Suppose we need Li2GeTeO6 (R3) with a density of 5.325 g/cm³, within 0.010 g/cm³. Which biaxial strain in the (0001) plane achieves this? Calculations with LAK in VASP 6.6.1 will tell. Calculations are available only at the following settings: -1, 0, +1 and +2 %.

At 0 %, the first result is 5.405 g/cm³. The value so far is too high. Because stretching a crystal usually lowers its density, the next setting should lie on the side this indicates, so we try +1 %. It gives 5.329 g/cm³. With 5.329 g/cm³ at +1 %, the target is met. In total, two runs were needed.